**Locating a crystal with a specified minimum direct gap among crystals that contain aluminium**

To find a crystal among 8 crystals that contain aluminium with a minimum direct gap of 1.9 eV, within 0.1 eV, the candidates were calculated one by one with MN15, using VASP 6.6.1. Prior to these calculations, r2SCAN had been used to relax the crystal structures. Each candidate's mean atomic mass was available in advance and is shown in the table below.

```
candidate   structure  mean atomic mass (u)
GaAlN2          I-42d                    31
AlGaIn4P6        P3m1                    62
Al5SbAs4         Imm2                    56
GaAlN2          P-4m2                    31
GaAlN2           P3m1                    31
AlGaIn4As6       P3m1                    84
AlGaIn4N6        P3m1                    53
Zn2AlCuS4       I-42m                    44
```

Among crystals that contain aluminium, earlier results had shown that a higher mean atomic mass was mostly accompanied by a smaller minimum direct gap. I used this to choose the next candidate.

Starting with AlGaIn4P6, the minimum direct gap was found to be 3.0 eV. This was too high, so a crystal with a higher mean atomic mass was tried next: AlGaIn4As6, with a mean atomic mass of 84 u. It gave 1.8 eV. The search therefore ended with this crystal, which came within the tolerance of the target.